# BePbAs2 (R3m): solving for the strain along [11-20] under uniaxial stress at a wanted density

Target: density of BePbAs2 (R3m) equal to 6.685 g/cm³ within 0.006 g/cm³, varying strain along [11-20] under uniaxial stress. Method PET-OMAD-S, code UPET. Only -3.6, -2.4, -1.2 and 0 % can be run, and nothing in between.

A first run at 0 % yields 6.604 g/cm³. Current result: too low. Stretching a crystal usually lowers its density, so the correction points one way, and −2.4 % is the next run. It gives 6.686 g/cm³.

The target was 6.685 g/cm³, and this result is within the tolerance, which ends the search. If exactly 6.685 g/cm³ is wanted, interpolating the runs gives roughly −2.37 %.